At which pressure does the minimum direct gap of SrHfO3 (R3m) reach 5.826 eV, within 0.004 eV? I answer this question with G0W0@PBE calculations in VASP. The crystal structures used here had already been relaxed with PBEsol. The settings at which I am able to carry out runs are 0, 5, 10 and 20 GPa.

At 10 GPa the calculation gives 5.770 eV. This falls short of the target. To learn which way the value moves, I need a second run, and at 20 GPa I get 5.763 eV. Since the last step took me further from the target, the next run is at 5 GPa, on the other side. It yields 5.825 eV. The result is close enough to the target, so I end the search after three runs.